Which of 11 films that contain phosphorus has an ionisation energy of 4.6 eV, within 0.1 eV? We calculate the ionisation energy one candidate at a time with PBEsol in VASP 6.6.1. Geometries were relaxed with PBE before the runs reported here.

Below, each candidate is listed with its band gap from earlier calculations.

| candidate | crystal structure | film | band gap (eV) |
|---|---|---|---|
| In2BSb2P(11-20) | P3m1 | 8.4 Å | 0.3 |
| LiP5(100) | Pna2_1 | 5.3 Å | 0.6 |
| Ga2AsP(11-20) | P3m1 | 4.0 Å | 1.8 |
| GaInP2(11-20) | P3m1 | 8.1 Å | 1.6 |
| AlIn4P5(11-20) | R3m | 4.1 Å | 1.9 |
| InP(110) | zinc blende | 16.9 Å | 0.8 |
| ScPO4(100) | I-4 | 14.3 Å | 2.8 |
| InBP2(11-20) | R3m | 3.7 Å | 1.1 |
| Al3AsP2(100) | I-4m2 | 3.9 Å | 2.0 |
| Al2AsP(11-20) | P3m1 | 5.9 Å | 1.1 |
| Al5SbAs3P(010) | Imm2 | 4.1 Å | 1.3 |

Among films that contain phosphorus, a larger band gap has mostly gone with a higher ionisation energy in earlier results, and the search uses this as a guide.

1. Starting from Al5SbAs3P(010), the calculated ionisation energy is 5.1 eV.
2. Too high. Moving to a smaller band gap, we try InP(110) (0.8 eV) and get 5.2 eV.
3. Contrary to the rule of thumb, InP(110) moved further from the target. Band gap alone does not decide the outcome, and we carry on. With the result too high, we turn to In2BSb2P(11-20), which has a smaller band gap (0.3 eV). Result: 4.6 eV.

That matches the target of 4.6 eV, and the search among crystals stops here.